**Screening crystals that contain molybdenum for a given minimum direct gap**

The question was which of these 9 crystals that contain molybdenum reaches a minimum direct gap of 2.00 eV, give or take 0.10 eV. I worked through them one by one with HSE06 in the unnamed plane-wave code. The crystal structures I started from were relaxed with r2SCAN+rVV10.

The mean atomic mass is already known for every candidate, and I list it below.

| candidate | mean atomic mass (u) |
|---|---|
| WMoSeS3 (Pm) | 75.82 |
| ZnMoO4 (C2/c) | 37.55 |
| MoSe2 (P6_3/mmc) | 84.63 |
| MoO3 (P2_1/m) | 35.99 |
| MoSe2 (R3m) | 84.63 |
| WMoTe4 (Cmm2) | 131.70 |
| Mo4Te5S3 (Cm) | 93.17 |
| MoSe2 (P-6m2) | 84.63 |
| WMoTe4 (Cm) | 131.70 |

From what we already know about crystals that contain molybdenum, a smaller minimum direct gap usually comes with a higher mean atomic mass. That guided the next pick.

The first candidate was MoSe2 (P-6m2). Its minimum direct gap is 1.85 eV.

Too low. Next I took WMoSeS3, whose mean atomic mass is lower (75.82 u), and got 2.00 eV.

That makes this the crystal I was after, matching 2.00 eV closely enough.